# Density of Co2NiRuSi8 (R3m) as a function of biaxial strain in the (0001) plane

We sought the biaxial strain in the (0001) plane at which the density of Co2NiRuSi8 (R3m) reaches 5.074 g/cm³ within 0.008 g/cm³, using PET-OMat-S calculations in UPET. Calculations are available only at the following settings: 0, +0.75, +1.5 and +2.25 %.

The search started at 0 % with a result of 5.138 g/cm³. Because stretching a crystal usually lowers its density, a value that is too high indicates on which side the target lies. The next run was therefore made at +0.75 % and yielded 5.099 g/cm³. A linear estimate from the last two results places the target near +1.23 %. At the closest available setting, +1.5 %, we obtain 5.060 g/cm³. Neither +0.75 % nor +1.5 %, although adjacent and bracketing the target of 5.074 g/cm³, yields a result within the tolerance. The closest is obtained with +1.5 %, at 5.060 g/cm³. A linear estimate between the two results gives about +1.23 % for the point at which the target would be met.

For reference, all calculations are collected below in the sequence in which they were carried out.

| strain (%) | density (g/cm³) |
|---|---|
| 0 | 5.138 |
| 0.75 | 5.099 |
| 1.5 | 5.060 |